At which pressure does the mean nearest-neighbour distance of Ni3PdSi2Ge2 (Pm) come to 2.359 Å, within 0.002 Å? This is answered with calculations in SIESTA, using PBE. The only settings that can be computed are 0, 2.5, 5, 7.5 and 10 GPa.

The search starts at 0 GPa. The result is 2.379 Å. The current value is too high. From physics, pressure usually brings the atoms closer together. The search therefore moves to 2.5 GPa. This run gives 2.370 Å. A straight line through the two latest runs suggests about 5.6 GPa. The run is made at 5 GPa, the closest available setting. It gives 2.360 Å. That meets the target of 2.359 Å. No further runs are needed.

The table below lists all runs described above, in the order in which they were made.

```
pressure (GPa)	mean nearest-neighbour distance (Å)
0	2.379
2.5	2.370
5	2.360
```